For Ga4GeSb2Te (I-42m), the share of Ga replaced by Al was sought at which the lattice parameter c equalled 12.064 Å to within 0.003 Å. All runs used PBEsol in the unnamed plane-wave code. The calculations could be set up at 0, 25, 50, 75 and 100 % and at no other settings.

At 50 %, the initial run yielded 12.105 Å.

This was too high. With only one run, the direction was not yet known, so a second run was made at 0 %. It gave 12.066 Å. This was within the tolerance, and the search ended after two runs.